The question is which of 11 crystals that contain tin reaches a density of 7.2 g/cm³ within 0.2 g/cm³. Each candidate gets its own PET-MAD-S 1.6 calculation in UPET.

The candidates and their mean atomic masses, which are already known:

<table>
<tr><th>candidate</th><th>mean atomic mass (u)</th></tr>
<tr><td>Sn2Pb3Te3Se2 (I4mm)</td><td>140.0</td></tr>
<tr><td>Sn6Te3Se2S (C2/m)</td><td>107.1</td></tr>
<tr><td>Ge3Sn (P-3m1)</td><td>84.1</td></tr>
<tr><td>Hf2Sn2TeSe2S5 (P1)</td><td>86.7</td></tr>
<tr><td>Ba2NbSnO6 (P4/mmm)</td><td>58.2</td></tr>
<tr><td>MgSnO2 (Imma)</td><td>43.8</td></tr>
<tr><td>Ti2SnO6 (C2)</td><td>34.5</td></tr>
<tr><td>Si2SnO6 (C222)</td><td>30.1</td></tr>
<tr><td>K2GeSnCl6 (Pm)</td><td>48.2</td></tr>
<tr><td>CdAg2SnSe2S2 (Fmm2)</td><td>83.6</td></tr>
<tr><td>Sn6Te2Se3S (C2/m)</td><td>103.0</td></tr>
</table>

In earlier results for crystals that contain tin, the mean atomic mass and the density mostly rise together, with a higher mean atomic mass usually meaning a higher density. This guides my choice.

The first candidate is Si2SnO6, and its density comes out as 3.1 g/cm³.

The result is too low. Next is Sn6Te3Se2S, whose mean atomic mass is higher at 107.1 u, and it gives 6.0 g/cm³.

Going by a straight line through the last two results, the target lies near a mean atomic mass of 139.0 u. The closest remaining candidate is Sn2Pb3Te3Se2, at 140.0 u, which gives 7.2 g/cm³.

I stopped here, since this crystal fits the target of 7.2 g/cm³.